For Na3BiSe3 (P2_13), the pressure is sought at which a minimum direct gap of 1.840 eV is obtained, with a tolerance of 0.004 eV. All runs were carried out with PBE in GPAW. Runs can be carried out at 0, 0.5, 1 and 2 GPa and at no other settings.

At 0 GPa, a value of 1.928 eV is obtained. With the first run placed at the extreme setting and its value too high, all remaining candidates lay on one side. Of these, 1 GPa was calculated next and yielded 1.889 eV. A straight line through the last two results reaches the target at about 2.26 GPa. The nearest available setting, 2 GPa, gives 1.839 eV. This result meets the target within the tolerance. The search was accordingly concluded, three runs having been made in all.